This page records a search for the biaxial strain in the (0001) plane that brings the volume per atom of SiGeSn2 (R3m) to 28.97 Å³ (tolerance 0.05 Å³), using GFN1-xTB as implemented in tblite. Calculations are available only at 0, +1.2, +2.4 and +3.6 %.

The value obtained at 0 %, the starting point, is 27.91 Å³. So far the value is too low. It is known that stretching a crystal usually gives it more volume. The search therefore continues with +2.4 %, and the result is 28.54 Å³. A linear estimate from the last two results places the target near +4.0 %, so the next run is made at +3.6 %, yielding 28.94 Å³. As this lies within the tolerance around the target value, 28.97 Å³, the search stops here after three runs.